Dependence of the minimum direct gap of LaAlO3 (cubic perovskite) on strain along [111] under uniaxial stress, with a search for a set value

For LaAlO3 (cubic perovskite), the strain along [111] under uniaxial stress is sought at which the minimum direct gap comes to 3.229 eV, with a tolerance of 0.020 eV. Each run uses LDA as implemented in FLEUR. Before these calculations, all structures were relaxed with PBEsol. The available runs are restricted to the settings -4.5, -3, -1.5 and 0 %.

A first calculation at −3 % gives 3.330 eV. As the value is too high and its dependence on the setting is not yet known, the next run is placed at 0 %. It gives 3.539 eV.

The last two results, joined by a straight line, reach the target at roughly −4.4 %. At −4.5 %, the nearest available setting, the result is 3.217 eV. The result agrees with the target of 3.229 eV within the tolerance, so no further run is needed.